**Targeting a given ionisation energy within sheets that contain hafnium**

The search covers 15 sheets that contain hafnium, with the aim of finding an ionisation energy of 5.68 eV (tolerance 0.06 eV). Candidates were calculated one after another with PBE in GPAW.

Earlier calculations give the following values of the mean nearest-neighbour distance for the candidates.

```
candidate	mean nearest-neighbour distance (Å)
ZrHfI2N2	2.4603
ZrHf3Te4Se4	2.7544
ZrHf2TiS8	2.5095
ZrHfSe2S2	2.6006
Hf3Te2SeS3	2.6466
ZrHf2Se3S3	2.5967
Hf4TeSe3S4	2.6152
HfSnS4	2.5646
ZrHf2TeSe5	2.7045
Hf4Se5S3	2.6070
ZrHf3Se6S2	2.6336
HfPtS4	2.4554
HfSn2S6	2.5749
ZrHf3SeS7	2.5656
Hf2TiSeS5	2.5040
```

Among sheets that contain hafnium, a larger mean nearest-neighbour distance has mostly gone with a lower ionisation energy in earlier results, and the selection was made accordingly. The search starts with ZrHf2TiS8, which gives 6.28 eV. Too high. Moving to a larger mean nearest-neighbour distance, the next candidate is ZrHf2Se3S3 (2.5967 Å), which yields 5.82 eV. Linear estimate: a mean nearest-neighbour distance of about 2.6232 Å. Nearest remaining candidate: Hf4TeSe3S4, with 2.6152 Å. Result: 5.46 eV. From a straight line through the previous two results, the target corresponds to a mean nearest-neighbour distance of about 2.6039 Å. Hf4Se5S3, at 2.6070 Å, is nearest among those left. Its result is 5.72 eV. This crystal is the one sought, and the search ends after four runs.